## Dependence of the mean nearest-neighbour distance of Ti (P6/mmm) on biaxial strain in the (10-10) plane

For Ti (P6/mmm), the biaxial strain in the (10-10) plane was sought at which the mean nearest-neighbour distance equals 2.698 Å to within 0.001 Å, using the unnamed plane-wave code with PBE. No settings other than 0, +1, +2 and +3 % are accessible in the calculations.

The search was started at 0 %, where a value of 2.707 Å was obtained.

The first run was made at the extreme end of the available settings, and its result was too high. Only settings on one side therefore remain, and +2 % was taken next. It gave 2.698 Å.

This is within the tolerance of the target, and the search was ended after two runs.